The goal here is to find, among 12 crystals that contain bismuth, a crystal with an effective hole mass of 0.42 mₑ, within 0.08 mₑ. Each candidate is calculated separately with LAK in VASP. Note the two steps: the structures were relaxed with PBE, and the properties were calculated afterwards with a different method.

Earlier calculations give the band gap for every candidate, as shown in the following table.

| candidate | band gap (eV) |
|---|---|
| BiSbAs2O10 (P-1) | 1.5 |
| ScFeBi2O6 (R3) | 2.1 |
| VBi2SbO8 (I-4) | 2.8 |
| TaPb2BiS6 (C2/m) | 0.9 |
| Al3BiO6 (R3) | 3.4 |
| Na2BiSbO4 (P1) | 1.7 |
| KTi2BiO6 (Amm2) | 3.1 |
| LaAl2BiO6 (R32) | 3.4 |
| Sn4BiSb3O14 (R-3m) | 2.5 |
| Ag6BiSbSe6 (R3) | 1.2 |
| ScBBi2O6 (R3) | 3.4 |
| Ag3BiSe3 (R3c) | 1.1 |

For crystals that contain bismuth, a larger band gap has mostly gone together with a larger effective hole mass in earlier results, and this helps us decide which candidate to try. We begin with ScFeBi2O6. Its effective hole mass comes out as 1.69 mₑ. That is too high. Moving to a smaller band gap, we take TaPb2BiS6, whose band gap is 0.9 eV. Its result is 0.49 mₑ. This result meets the tolerance, so this crystal is the one we wanted.